We want the strain along [110] under uniaxial stress at which the mean nearest-neighbour distance of GaAs (zinc blende) reaches 2.4515 Å, within 0.0001 Å. PBEsol calculations in VASP 6.6.1 answer this. Our data set gives results at -2.4, -1.2, 0, +1.2 and +2.4 % only.

The first run, at 0 %, gives 2.4512 Å.

Physics points the way here: stretching a crystal usually moves its atoms apart. With the value too low, we pick +1.2 %. The result is 2.4519 Å.

The search ends without a match. Results for 0 % and +1.2 % bracket the target of 2.4515 Å, but both miss the tolerance. We report 0 % as the closest, at 2.4512 Å. Linear interpolation puts the target near +0.5 %.